Objective: identify which of 11 crystals of space group Cm that contain arsenic has a band gap of 0.349 eV, within 0.050 eV. The band gap is calculated with PBE in VASP, one candidate at a time. The mean atomic mass of each candidate is already known and is listed below.

```
candidate	mean atomic mass (u)
Al3Ga2Sb3As2	73.55
Ga5InSb3AsP2	80.47
GaInSbAs	95.31
Al3Ga2As3P2	50.71
Al5GaInAs6P	57.14
Al3In2As4P	64.12
Bi3SbAsClO4	92.31
Cs4Sb3As3	112.17
In4Sb3As	112.44
Ti2Tl2AsPSe10	87.51
WMo4As3P2	85.44
```

Within crystals of space group Cm that contain arsenic, earlier results link a higher mean atomic mass to a smaller band gap in most cases. The selection relies on this.

Starting with Bi3SbAsClO4, the calculated band gap is 0.960 eV.

To bring the value down, a crystal with a higher mean atomic mass is taken: In4Sb3As, at 112.44 u. Its result is 0.000 eV.

From a straight line through the two latest results, the target corresponds to a mean atomic mass of about 105.12 u. The next candidate is Cs4Sb3As3, at 112.17 u, with a result of 0.378 eV.

This crystal meets the target of 0.349 eV within tolerance. The search ends after three runs.